Strain along [001] under uniaxial stress as a control on the maximum zone-centre phonon frequency without LO shift of TaAl (P4/mmm)

The question here concerns TaAl (P4/mmm): for what strain along [001] under uniaxial stress is its maximum zone-centre phonon frequency without LO shift equal to 311.9 cm⁻¹, within 1.0 cm⁻¹? I address it with PBEsol, as implemented in GPAW. The available data are limited to the settings -1, 0, +1 and +2 %.

A first calculation at 0 % yields 304.2 cm⁻¹. The result falls short of the target. To learn which way to proceed, I ran a second calculation at +1 %, with the result 295.6 cm⁻¹. The straight line through the previous two results meets the target near -0.9 %. I chose -1 % as the closest setting and obtained 312.4 cm⁻¹. At -1 % the result, 312.4 cm⁻¹, meets the target. The search is therefore complete after three runs.